Choice of pressure for a target Fermi velocity of HgBiO2 (P4mm)

Target: a Fermi velocity of 1.88 ×10⁵ m/s for HgBiO2 (P4mm), within 0.02 ×10⁵ m/s. The pressure is varied, and each run is calculated with revPBE in PySCF. The underlying structures come from a prior relaxation with PBE. Runs can be made at 0, 2, 4 and 8 GPa and at no other settings.

We start at 0 GPa and obtain 1.50 ×10⁵ m/s. With the value of the first run too low at the extreme setting, the search can proceed in one direction only. It continues with 2 GPa, giving 1.65 ×10⁵ m/s. A straight line through the last two runs reaches the target at about 5.1 GPa. The nearest available setting, 4 GPa, gives 1.76 ×10⁵ m/s. A straight line through the two latest results meets the target near 6.2 GPa, so 8 GPa is run next. It gives 1.89 ×10⁵ m/s. This is within tolerance of the target, 1.88 ×10⁵ m/s, and the search ends after four runs.